## Tuning the mean nearest-neighbour distance of Pt3TeSe3S2 (single layer) by biaxial strain in its plane

Runs with GFN1-xTB in tblite are used to find the biaxial strain in its plane at which Pt3TeSe3S2 (single layer) reaches a mean nearest-neighbour distance of 2.507 Å. A deviation of up to 0.001 Å is accepted. Runs are possible only at -2, -1, 0, +1 and +2 %.

We start at +1 %. The result is 2.501 Å.

So far the result is too low. Since stretching a crystal usually moves its atoms apart, the next run uses +2 %. The result is 2.507 Å.

This falls within the tolerance of the target value, 2.507 Å. The search ends after two runs.